Which pressure brings the volume per atom of CoRuSb2O6 (P4mm) to 12.65 Å³, within 0.08 Å³? The answer is sought with rev-vdW-DF2 in VASP 6.6.1. Calculations are available only at the following settings: 0, 1, 2 and 4 GPa.

The first run, at 4 GPa, gives 11.57 Å³. The value so far is too low. Since pressure lowers the volume per atom, the next run moves to 2 GPa, which gives 12.30 Å³. From the last two runs, a linear estimate gives about 1.0 GPa. The closest available setting, 1 GPa, yields 12.44 Å³. A straight line through the last two runs reaches the target at about −0.5 GPa. The nearest available setting is 0 GPa, which gives 12.85 Å³. No setting meets the tolerance. The target of 12.65 Å³ lies between the results for the neighbouring settings 0 GPa and 1 GPa, but neither is close enough. The nearer one is 0 GPa, with 12.85 Å³. A straight line between the two results reaches the target at about 0.5 GPa.